## Looking among films that contain magnesium for one with the wanted minimum direct gap

The question here is which of 12 films that contain magnesium has a minimum direct gap of 2.922 eV, within 0.070 eV. The minimum direct gap is calculated with r2SCAN in VASP, one candidate at a time. We already have the mean nearest-neighbour distance of each candidate from earlier calculations. I have listed them here:

```
candidate        crystal structure                     film  mean nearest-neighbour distance (Å)
MgSiAs2(110)                 I-42d                    4.2 Å                                 2.33
MgCdS2(11-20)                 R-3m                   11.4 Å                                 2.53
MgGeO2(001)                   Pnma                   10.1 Å                                 1.89
MgTe(110)                rock salt                   12.5 Å                                 2.83
Mg2Sn(111)            antifluorite                   11.7 Å                                 2.88
MgZn3CdSe5(100)               Imm2                    6.1 Å                                 2.46
Mg2Ge(111)            antifluorite                    3.7 Å                                 2.71
Mg3Te2Se(110)                    –  12 Å, Se at the surface                                 2.73
MgZnO2(001)               I4_1/amd                    8.5 Å                                 2.10
MgSiN2(11-20)                 R-3m                    8.5 Å                                 1.84
Mg2PCl(11-20)                P-6m2                   11.2 Å                                 2.54
Mg5Te3Se2(100)                C2/m                   13.7 Å                                 2.73
```

Among films that contain magnesium, a larger mean nearest-neighbour distance has mostly gone with a smaller minimum direct gap in earlier results. That helped decide which candidate to try. The first candidate was Mg2PCl(11-20), with a minimum direct gap of 2.123 eV. The value is too low, so the next choice was MgSiAs2(110), whose mean nearest-neighbour distance is smaller at 2.33 Å. It came out at 1.518 eV. The result for MgSiAs2(110) did not follow the rule of thumb and moved away from the target. The mean nearest-neighbour distance is clearly not the only thing that matters, so I kept going. Since the result is below the target, I moved to a smaller mean nearest-neighbour distance and took MgSiN2(11-20) (1.84 Å), which gave 2.931 eV. Since that is close enough to 2.922 eV, this crystal is the one the search was meant to find, and the search ends after three runs.